Search over biaxial strain in the (001) plane for a wanted band gap in VAsO5 (P-1)

Which biaxial strain in the (001) plane brings the band gap of VAsO5 (P-1) to 2.355 eV within 0.010 eV? r2SCANh runs in VASP 6.6.1 decide it. All structures had been relaxed with PBE+D3(BJ) before these calculations. Settings other than 0, +1, +2 and +3 % cannot be run.

Run 1, at +2 %, gives 2.381 eV. The value is above target. One run does not show which way to go, so 0 % is tried next, giving 2.473 eV. The last two points, joined by a straight line, give about +2.6 %. Closest available is +3 %, giving 2.327 eV. The search ends with no setting in tolerance. The results for the neighbouring settings +2 % and +3 % bracket the target of 2.355 eV. +2 % comes closest, at 2.381 eV. Interpolating linearly between them gives about +2.5 %.